This section looks for the biaxial strain in the (001) plane at which the volume per atom of PtS (P4_2/mmc) is 17.695 Å³, within 0.050 Å³. All runs use PBEsol in VASP 6.6.1. Calculations can be carried out only at the following settings: -4.5, -3, -1.5 and 0 %.

Starting at 0 %, the result is 18.308 Å³. It is known that stretching a crystal usually gives it more volume. With the current value too high, the search moves to −1.5 %, and the run returns 17.995 Å³. A straight line through the last two runs reaches the target at about −2.9 %. The nearest available setting is −3 %, which gives 17.686 Å³. This is within the tolerance of the target, and the search ends.

For reference, the complete set of runs is collected here in the order they were made.

```
strain (%)  volume per atom (Å³)
0                         18.308
−1.5                      17.995
−3                        17.686
```